## Step by step: reaching a chosen maximum zone-centre phonon frequency without LO shift in SiGe2Sn (P-4m2) by changing the strain along [100] under uniaxial stress

Our question is simple to state: what strain along [100] under uniaxial stress brings the maximum zone-centre phonon frequency without LO shift of SiGe2Sn (P-4m2) to 370.5 cm⁻¹, to within 0.7 cm⁻¹? Calculations with PET-MAD-S 1.6 in UPET will tell us. Runs are available at -3, -2, -1 and 0 % and at no other settings.

We start at 0 % and get 367.4 cm⁻¹. The value from the first run, made at the end of the range, is too low. The remaining settings all lie on one side, so -2 % comes next. It yields 375.4 cm⁻¹.

From a linear estimate through the last two runs we get about -0.8 %, so we run at the nearest available setting, -1 %. It gives 370.3 cm⁻¹. This is within the tolerance of the target, so the search ends here after three runs.